This search varies the biaxial strain in the (001) plane for MgSc6HfO12 (C2). The target is a volume per atom of 14.11 Å³, give or take 0.01 Å³. The calculations use SevenNet-l3i5 in SevenNet 0.13.0. We can run at -1.5, -1, -0.5 and 0 %. No other settings are possible.

A run at 0 % comes first. It gives 14.25 Å³. The value so far is too high. We know that stretching a crystal usually gives it more volume. This points to −0.5 % as the next setting. It gives 14.20 Å³. Drawing a straight line through the last two results gives about −1.40 %. The nearest setting we can use is −1.5 %. There the value is 14.10 Å³. This falls within the tolerance of the target value, 14.11 Å³. The search ends after three runs.